You wanted to know what biaxial strain in the (100) plane brings the band gap of Sc2Ge2O7 (C2/m) to 6.27 eV, give or take 0.01 eV. I ran HSE06 calculations in the unnamed plane-wave code to find out. The set-up only allows runs at -1.5, -0.75, 0, +0.75 and +1.5 %, so I can't check any intermediate values.

A first calculation at 0 % came out at 6.36 eV. That is above the target. To see which way the value moves, a second run was needed, and at -1.5 % it gave 6.42 eV. Going by a straight line through the two most recent runs, the target should lie near +2.25 %. I used the nearest available setting, +1.5 %, which gave 6.16 eV. The results at 0 % and +1.5 % bracket the target, so I went to +0.75 %, between them, and obtained 6.27 eV. That falls within the tolerance, so no further runs were needed.